Calculations with HSE06 in the unnamed code, done one candidate at a time, are used to find which of 10 crystals that contain mercury has a maximum zone-centre phonon frequency without LO shift of 109.6 cm⁻¹ within 10.0 cm⁻¹. Known values of the mean nearest-neighbour distance from earlier calculations are collected for all candidates here.

| candidate | mean nearest-neighbour distance (Å) |
|---|---|
| Mg3HgTe4 (P-43m) | 2.8031 |
| Cd3HgO4 (Pm-3m) | 2.3725 |
| AlHg2 (I4/mmm) | 3.0028 |
| AlCu5Hg2 (I4/mmm) | 2.5995 |
| HgS (rock salt) | 2.7541 |
| HgTe (zinc blende) | 2.8424 |
| HgO2 (Pa-3) | 1.7604 |
| HgTe (P3_221) | 2.6949 |
| MgCd2HgSe4 (I-42m) | 2.6122 |
| MgHgTe2 (I-42d) | 2.8087 |

For crystals that contain mercury, earlier results show that the maximum zone-centre phonon frequency without LO shift is mostly lower where the mean nearest-neighbour distance is larger. This rule guides which candidate comes next.

The first candidate is MgCd2HgSe4, with a maximum zone-centre phonon frequency without LO shift of 278.0 cm⁻¹. With the result too high, HgTe (zinc blende) is chosen for its larger mean nearest-neighbour distance of 2.8424 Å. It returns 103.6 cm⁻¹. This is the crystal the search was looking for, found after two runs.